**Adjusting thickness of a film with (001) faces to reach a chosen mean nearest-neighbour distance in Ti2Cu (I4/mmm)**

This search varies the thickness of a film with (001) faces for Ti2Cu (I4/mmm). The target mean nearest-neighbour distance is 2.6505 Å, within 0.0020 Å. Each run is a calculation with PBEsol in VASP 6.6.1. Only the settings 5.3, 10.6, 15.9 and 21.2 Å can be computed.

The search starts at 15.9 Å. The result is 2.6555 Å. The value is too high. One run does not show the direction. A second run at 10.6 Å gives 2.6496 Å. This matches 2.6505 Å within the tolerance. The search stops after two runs.